Using GPAW with PBE, the workflow calculates the work function of 11 films with (010) faces that contain germanium one by one until it finds a value of 4.464 eV, within 0.060 eV. Each candidate's mean nearest-neighbour distance has been calculated before, and the table below summarizes these results.

```
candidate,crystal structure,film,mean nearest-neighbour distance (Å)
Ni2SiGe(010),Pmc2_1,11.5 Å,2.31
Pd2SiGe(010),Pmc2_1,6.3 Å,2.44
Ca2GeSn(010),Amm2,4.7 Å,2.83
MoGeO4(010),Cmmm,6.7 Å,1.89
NiPdGe2(010),P2_1/m,7.1 Å,2.38
TiNbGe2(010),Cmmm,7.2 Å,2.64
W3Si4Ge2(010),Fmm2,20.8 Å,2.59
NiPtSiGe(010),P2_1/m,5.4 Å,2.33
BaScSiGe(010),Amm2,4.3 Å,2.75
MoGe2(010),Pnma,6.9 Å,2.57
CoNi2Ge3(010),–,"10 Å, Co at the surface",2.38
```

The choice is guided by earlier results for films with (010) faces that contain germanium, where the work function is mostly smaller when the mean nearest-neighbour distance is larger.

The first calculation, for TiNbGe2(010), yields 3.941 eV.

Since the result lies below the target, a crystal with a smaller mean nearest-neighbour distance is taken next: Pd2SiGe(010), at 2.44 Å, which gives 4.288 eV.

A straight line through the last two results puts the target at a mean nearest-neighbour distance of about 2.34 Å. Of the remaining candidates, NiPtSiGe(010) comes closest with 2.33 Å, and it gives 4.680 eV.

This is too high, so the next candidate should have a larger mean nearest-neighbour distance. The choice is NiPdGe2(010), whose mean nearest-neighbour distance is 2.38 Å, and it gives 4.484 eV.

The calculation for NiPdGe2(010) gives 4.484 eV, which meets the target. In total, four runs were needed.